**Finding the share of S replaced by Te that gives CdS (zinc blende) the wanted lattice parameter a**

Problem: at which share of S replaced by Te does the lattice parameter a of CdS (zinc blende) reach 6.3659 Å, to within 0.0300 Å? We answer this with MACE-MPA-0+D3(BJ) calculations in MACE 0.3.16. Keep in mind that calculations are available only at 0, 25, 50, 75 and 100 %, so the answer has to be one of these settings.

We start at 50 % and obtain 6.1989 Å. The result falls short of the target. A second point is needed to see the trend, and at 75 % we find 6.3606 Å. The result lies within the tolerance, and we are done.